Searching crystals of three elements for a given shear modulus

Using SevenNet-l3i5 in SevenNet, I calculate the shear modulus of one candidate at a time until one of 12 crystals of three elements reaches 147.19 GPa, within 3.00 GPa.

From earlier calculations I already know the mean nearest-neighbour distance of each candidate:

| candidate | structure | mean nearest-neighbour distance (Å) |
|---|---|---|
| MgGa6Co6 | P6/mmm | 2.50 |
| HfWN2 | P-6m2 | 2.25 |
| TiNbN2 | Pmm2 | 2.19 |
| Cu2As2O7 | C2 | 1.75 |
| Mn2CoO3 | P-3m1 | 2.20 |
| Al3Ni2Ru | P-3m1 | 2.52 |
| NiAg2Sn | Pmn2_1 | 2.79 |
| CrFeNi2 | Pmmm | 2.45 |
| CoNi6Pt | P4/mmm | 2.49 |
| Ga3In2Sb5 | R3m | 2.73 |
| Ru2AsP | Pmc2_1 | 2.31 |
| Zn2TeSe | P3m1 | 2.54 |

Among crystals of three elements, a larger mean nearest-neighbour distance mostly goes with a lower shear modulus, as earlier results show. This tells me which candidate to try. For CrFeNi2, the first crystal I calculate, the result is 86.54 GPa. The result lies below the target. Next I take TiNbN2, with a smaller mean nearest-neighbour distance of 2.19 Å, and obtain 146.17 GPa. That matches the target of 147.19 GPa, and I stop after two runs.